Question: at which biaxial strain in the (001) plane does the mean nearest-neighbour distance of Si7Sn (P-43m) reach 2.4235 Å, within 0.0010 Å? We answer this with optB88-vdW calculations in CP2K 2026.2. Only the settings -1, -0.5, 0, +0.5 and +1 % are available for runs.

The first run, at -1 %, gives 2.4032 Å. So far the result is too low. From physics, stretching a crystal usually moves its atoms apart. The next setting is chosen on the side this points to. 0 % gives 2.4141 Å.

A straight line through the last two points hits the target near +0.86 %. Running at +1 %, the closest setting, gives 2.4239 Å. This matches 2.4235 Å within the tolerance. No further runs are needed.